# Target elastic constant C11 of BeSe (zinc blende): search over pressure

For BeSe (zinc blende), the pressure is varied until the elastic constant C11 is 173.3 GPa within 4.0 GPa. All runs use PBEsol in Quantum ESPRESSO 7.5. No settings other than 0, 5, 10 and 20 GPa are available for runs.

At 20 GPa the result is 207.6 GPa.

Because the first run, at the end of the range, already came out too high, the search moves to the remaining side and continues with 5 GPa: 152.2 GPa.

A straight line through the last two runs reaches the target at about 10.7 GPa. The nearest available setting, 10 GPa, gives 171.5 GPa.

Result at 10 GPa: 171.5 GPa. This meets the target of 173.3 GPa.